This search finds the share of Se replaced by S that gives GeSe (Pnma) a band gap of 0.830 eV, within 0.020 eV. Each run is a PBEsol+SOC calculation in GPAW. The geometries used here were relaxed with rev-vdW-DF2 in an earlier step. No setting other than 0, 25, 50, 75 and 100 % can be run.

At 100 %, the first run yields 0.981 eV.

Starting from an end of the range gave a value that was too high. All remaining settings lie on one side, and 50 % is next. The result is 0.818 eV.

This is within the tolerance, so the search ends.